## Finding the biaxial strain in the (001) plane that gives Ni3PtSi3Ge (Pm) a chosen density

My aim was to find the biaxial strain in the (001) plane for which the density of Ni3PtSi3Ge (Pm) comes to 8.43 g/cm³ with an accuracy of 0.01 g/cm³. I did this with PBEsol in VASP. Only 0, +0.5, +1 and +1.5 % could be used as settings in my runs.

I started at 0 % and got 8.47 g/cm³.

The value so far was too high. Since stretching a crystal usually lowers its density, I moved to +0.5 %, which gave 8.43 g/cm³.

So the answer is +0.5 %, where the value is 8.43 g/cm³. This took two runs.